Search among crystals of three elements for a given maximum zone-centre phonon frequency without LO shift

Which of 11 crystals of three elements has a maximum zone-centre phonon frequency without LO shift of 630.6 cm⁻¹, within 20.0 cm⁻¹? The maximum zone-centre phonon frequency without LO shift is calculated with SevenNet-0 in SevenNet, one candidate at a time. For each candidate, the mean nearest-neighbour distance from earlier calculations is as follows.

| candidate | mean nearest-neighbour distance (Å) |
|---|---|
| Zn4SnO5 (R3m) | 2.0293 |
| Co2NiPd (Pmmm) | 2.4608 |
| AgHgO (half-Heusler) | 2.5476 |
| Mg5CuO6 (Cm) | 2.0294 |
| Zn2Ge2Pb (I4/mmm) | 2.7395 |
| Hf2TeN2 (P-3m1) | 2.3338 |
| HfWO5 (Amm2) | 1.9296 |
| CdPb5S6 (C2/m) | 2.8486 |
| GePbSe4 (Cmmm) | 2.5949 |
| Rb2Cu3S4 (Fmmm) | 2.5624 |
| Al3AsP2 (Imm2) | 2.3948 |

Guide for crystals of three elements, from earlier results: a larger mean nearest-neighbour distance mostly comes with a lower maximum zone-centre phonon frequency without LO shift.

First: Zn2Ge2Pb, with a maximum zone-centre phonon frequency without LO shift of 153.8 cm⁻¹. Too low, so next is Zn4SnO5, with its smaller mean nearest-neighbour distance (2.0293 Å). It comes out at 515.5 cm⁻¹. The result falls short, so the search moves to a smaller mean nearest-neighbour distance: HfWO5 (1.9296 Å) yields 878.7 cm⁻¹. Outcome: no match. The results and the search rule set a window for mean nearest-neighbour distance from 1.9296 Å to 2.0293 Å. No untried candidate lies in the window. The closest result was 515.5 cm⁻¹, for Zn4SnO5.